Which of these 13 crystals of space group Cm reaches a minimum direct gap of 2.7 eV, within 0.1 eV? Candidates are calculated singly with HSE03 in VASP. The structures had been relaxed beforehand with a different method, r2SCAN.

Each candidate's mean atomic mass is available from the start:

| candidate | mean atomic mass (u) |
|---|---|
| Ta3VN4O4 | 59.5 |
| Zn4TeSe2S | 72.4 |
| Y2GaIn3N6 | 56.3 |
| Mg4TeSe2S | 51.9 |
| Y2AlIn3N6 | 52.8 |
| Cu2HgSiTe3Se | 102.2 |
| Si7Ge9 | 53.1 |
| ZnPb3Se2S2 | 113.6 |
| YScIn2N4 | 52.4 |
| GaAl3N4 | 25.8 |
| ZnCd3Se2S2 | 78.1 |
| Sc2Ge2Te4S | 86.4 |
| Si7Sn9 | 79.1 |

Use the trend found earlier for crystals of space group Cm: a higher mean atomic mass mostly means a smaller minimum direct gap.

1. Calculating Zn4TeSe2S first yields a minimum direct gap of 1.9 eV.
2. This is too low, so a crystal with a lower mean atomic mass comes next: Y2GaIn3N6, with a mean atomic mass of 56.3 u. It gives 1.8 eV.
3. Against the rule of thumb, Y2GaIn3N6 lands further from the target. Clearly mean atomic mass alone does not decide, and we continue. Since the value is too low, GaAl3N4 follows, its mean atomic mass being lower at 25.8 u. It yields 4.7 eV.
4. The last two results, on a straight line, meet the target at a mean atomic mass of about 46.8 u. Nearest among those left: Mg4TeSe2S, 51.9 u, giving 2.7 eV.

This crystal meets the tolerance and ends the search.